This search covers 14 crystals of four elements. The goal is a volume per atom of 21.24 Å³ within 0.50 Å³, and we calculate candidates one at a time using PBE+D3(BJ) in GPAW 26.7.0. The table below lists the mean atomic mass of each candidate, which is already known.

| candidate | structure | mean atomic mass (u) |
|---|---|---|
| GaSbAsN | Pmm2 | 70 |
| ZrMoTe2Se2 | Cm | 100 |
| VMo3Se3S5 | P3m1 | 61 |
| Pt2Re2SeS7 | P3m1 | 89 |
| ReSnSe3S | P3m1 | 96 |
| Zr2TiSnTe8 | P2/m | 114 |
| Na4SrTe2F2 | P4/mmm | 53 |
| Ga2Cu2Se3S | P3m1 | 67 |
| Sr2SnPbF8 | P4mm | 54 |
| InSbTe2Se | P2_1/m | 114 |
| Hf3V2Te2Se8 | P3m1 | 102 |
| PtReMo2S8 | P3m1 | 69 |
| MgZn2Si3N6 | Cm | 27 |
| Ga4Tl4Se7S | P3m1 | 105 |

Past results for crystals of four elements point the way: a higher mean atomic mass has mostly come with a larger volume per atom, and the choice follows from that. To start, we calculate ZrMoTe2Se2 and get 23.85 Å³. Being too high, this points towards a lower mean atomic mass. The candidate Pt2Re2SeS7, with a mean atomic mass of 89 u, gives 17.87 Å³. The linear estimate from the last two results is a mean atomic mass of about 95 u. We take ReSnSe3S, at 96 u the nearest one left, and get 21.49 Å³. That fits the target of 21.24 Å³, so this crystal is the answer.